The question is at which share of P replaced by Sb the lattice parameter c of AlInAsP (P3m1) comes to 7.03 Å, within 0.03 Å. It was answered by calculations with PET-OMat-S+D3(BJ) using UPET. Results can be obtained at 0, 33.3, 66.7 and 100 %, and at no other settings.

The calculation at 66.7 %, the first of the series, gave 6.95 Å. As the value was too low and the direction of change was not yet known, a second run was made at 100 %. It gave 7.09 Å. The search ended without a suitable setting. The target of 7.03 Å lies between the results for the neighbouring settings 66.7 % and 100 %, but neither is within the tolerance. The closer of the two is 100 %, with 7.09 Å, and a straight line between the two results reaches the target at about 86 %.